## Locating a crystal with a specified electron affinity among films that contain gallium

This workflow searches 13 films that contain gallium for an electron affinity of 3.85 eV, accepting results within 0.07 eV. Each candidate is calculated in turn with WC in SIESTA. The geometries used here were obtained from an earlier relaxation with PBE. Earlier calculations give the following values of band gap for the candidates.

```
candidate          crystal structure                    film  band gap (eV)
Al2Ga2AsP3(010)                   Cm                   3.9 Å          2.001
Ga2InAs3(11-20)                 P3m1                   8.4 Å          1.064
AlGaO3(0001)                     R-3                  17.9 Å          3.536
AlGa2N3(11-20)                  P3m1                   4.8 Å          1.285
Ga3AlN4(010)                      Cm                   8.0 Å          1.857
GaInO3(0001)                     R-3                  19.1 Å          1.449
GaAlAs2(11-20)                   R3m                  12.2 Å          0.995
AlGaInP3(010)                     Cm                   6.0 Å          0.608
GaBP2(11-20)                    P3m1                   3.5 Å          1.234
YSc3Ga2In3N9(010)                  –  7 Å, Ga at the surface          0.345
GaIn4Bi5(100)                  I-4m2                   4.8 Å          0.631
YAlGaN3(100)                    P2_1                  15.3 Å          2.273
GaAlP2(11-20)                    R3m                   7.8 Å          1.281
```

In earlier results for films that contain gallium, crystals whose band gap is larger mostly have an electron affinity that is smaller. This trend steers the search.

For the first candidate, Al2Ga2AsP3(010), the result is 3.65 eV. Too low. The next choice is Ga3AlN4(010), whose band gap of 1.857 eV is smaller, and it yields 3.88 eV. The value is close enough to 3.85 eV, so this is the crystal required.